Which of 11 crystals of two elements has a Young's modulus of 362.86 GPa within 5.00 GPa? To answer this, the Young's modulus was calculated candidate by candidate using PBEsol in the unnamed plane-wave code.

The volume per atom of each candidate, taken from earlier calculations, is listed below.

```
candidate,volume per atom (Å³)
InNi3 (I4/mmm),12.5
SiGe7 (Pmn2_1),22.4
Na3P (ReO3 type),40.7
Hf2C (CdI2 type),16.1
ZnTe (rock salt),22.6
V3Cu2 (I4/mmm),12.3
ZnO (rock salt),9.7
AuPd (CsCl type),15.8
Ta5V (Cmmm),16.9
GaP (R-3m),20.2
CrN (I4/mmm),8.4
```

Within crystals of two elements, earlier results link a larger volume per atom to a lower Young's modulus in most cases. The candidates were chosen on this basis.

The first candidate is GaP, with a Young's modulus of 128.52 GPa.

Since the value falls short of the target, CrN was taken next because of its smaller volume per atom of 8.4 Å³. The result is 363.69 GPa.

This crystal meets the criterion, and the search stops here.